For Ti3AlN (Pm-3m), we search for the pressure that brings the volume per atom to 13.518 Å³. A result within 0.020 Å³ counts as a match. The method is PBEsol, and the program is Quantum ESPRESSO. The runs are limited to 0, 1.5, 3 and 6 GPa.

We start at 0 GPa. The result is 13.640 Å³. The result was too high, so the setting had to change. From physics, pressure lowers the volume per atom. This points to 3 GPa, which gave 13.415 Å³. A linear estimate from the last two runs gives about 1.6 GPa. The closest setting we have is 1.5 GPa. The run there gives 13.525 Å³. That is close enough to the target of 13.518 Å³. The search stops here.

Here are all the runs, from first to last.

```
pressure (GPa)  volume per atom (Å³)
0                             13.640
3                             13.415
1.5                           13.525
```